Which of these 10 crystals of space group P2 has a formation energy of −0.6469 eV/atom, within 0.0400 eV/atom? We calculate the formation energy one candidate at a time with PET-OMAD-S in UPET.

Earlier calculations already give the mean nearest-neighbour distance of each candidate, listed below.

<table>
<tr><th>candidate</th><th>mean nearest-neighbour distance (Å)</th></tr>
<tr><td>AgAu2PdSn16</td><td>2.820</td></tr>
<tr><td>Al2Ga2AsPN2</td><td>2.079</td></tr>
<tr><td>Zn2Cd2TeSe2S</td><td>2.468</td></tr>
<tr><td>Y2Sc2AlIn3N8</td><td>2.209</td></tr>
<tr><td>GeSn7Sb4</td><td>2.987</td></tr>
<tr><td>Ca2Ag3AuSi2S8</td><td>2.304</td></tr>
<tr><td>Sc6AlInN8</td><td>2.181</td></tr>
<tr><td>HfTiWSi6</td><td>2.546</td></tr>
<tr><td>ZnPb5SeS5</td><td>2.654</td></tr>
<tr><td>In7Cu2Ag2Au</td><td>2.776</td></tr>
</table>

Among crystals of space group P2, a larger mean nearest-neighbour distance has mostly gone with a higher formation energy in earlier results, so that is our guide here.

1. Our first calculation, for Y2Sc2AlIn3N8, gives −0.9957 eV/atom.
2. Since we fell short, the next candidate is Ca2Ag3AuSi2S8, whose mean nearest-neighbour distance is larger at 2.304 Å. It comes out at −0.8192 eV/atom.
3. From the last two points, a straight line suggests a mean nearest-neighbour distance of about 2.397 Å. We picked Zn2Cd2TeSe2S, the closest remaining candidate at 2.468 Å, and got −0.5544 eV/atom.

Here is where things stand: no remaining candidate has a mean nearest-neighbour distance between 2.304 Å and 2.468 Å, which is the window the results and the search rule point to. The nearest value we found was −0.5544 eV/atom, for Zn2Cd2TeSe2S. That closes the search.